**Search of crystals of space group R-3 for a wanted band gap**

Calculations with LDA in GPAW 26.7.0 were used to find, among 12 crystals of space group R-3, one whose band gap is 2.572 eV, within 0.100 eV. One candidate was calculated at a time. The calculations were done on structures that had previously been relaxed with rev-vdW-DF2.

Below, each candidate is given with its mean atomic mass, which was known in advance.

| candidate | mean atomic mass (u) |
|---|---|
| CrBr3 | 72.93 |
| CrSiTe3 | 92.58 |
| FePTe3 | 93.92 |
| HfSnO3 | 69.04 |
| SnPS3 | 49.17 |
| GeSbTe3 | 115.44 |
| SnAsSe3 | 86.11 |
| MoSn2Se6 | 89.69 |
| MoSn2Te6 | 122.11 |
| GeSiO3 | 29.74 |
| Ag2ReCl6 | 68.29 |
| Sn2S3O12 | 30.92 |

Among crystals of space group R-3, earlier results indicate that the band gap is mostly smaller where the mean atomic mass is higher. This served as a guide in the search. First, MoSn2Te6 was calculated, with a result of 0.000 eV. To bring the result up, SnPS3 was taken next, as its mean atomic mass of 49.17 u is lower. It gave 1.344 eV. Too low a result was obtained, and the next candidate, GeSiO3, was picked for its lower mean atomic mass of 29.74 u. Its result is 2.762 eV. The last two results, joined by a straight line, reach the target at a mean atomic mass of about 32.34 u. The candidate nearest to this, Sn2S3O12 (30.92 u), gave 2.636 eV. The tolerance is met, so this is the crystal that was being looked for.